Finding the pressure that gives FeCu3Si4 (R3) a chosen mean nearest-neighbour distance

Calculations with PET-MAD-S 1.6 in UPET 0.3.1 are used to find the pressure at which FeCu3Si4 (R3) has a mean nearest-neighbour distance of 2.392 Å, to within 0.001 Å. The choice is limited to 0, 2.5, 5 and 7.5 GPa, because runs were possible only at these settings.

We start at 0 GPa, which gives 2.403 Å.
Up to this point the value was too high. It is known that pressure usually brings the atoms closer together, so the search moved to 2.5 GPa and obtained 2.392 Å.
The result lies close enough to 2.392 Å to count as a match, and the search stopped here.